Suppose we need the band gap of SrSe (rock salt) to be 3.949 eV, within 0.030 eV. We find the pressure that achieves this by calculating with GLLB-SC in GPAW 26.7.0 at one setting after another. The structures themselves come from an earlier relaxation with PBEsol, not from the method used for the properties. The available settings are 0, 2, 4 and 6 GPa. Any answer therefore has to be one of these values.

Our first calculation is at 0 GPa. The result is 4.308 eV. We started at the edge of the range of settings. That result was too high, which left only the settings on one side as candidates. Of these, 2 GPa came next, with a result of 4.125 eV. Assuming the result changes linearly through the last two runs, the target lies at about 3.9 GPa. Using the nearest possible setting, 4 GPa, we obtain 3.958 eV. This result meets the target within the tolerance, so we stopped the search at this point.

For reference, all of these runs are collected in the following table, in the order they were carried out.

```
pressure (GPa)  band gap (eV)
0                       4.308
2                       4.125
4                       3.958
```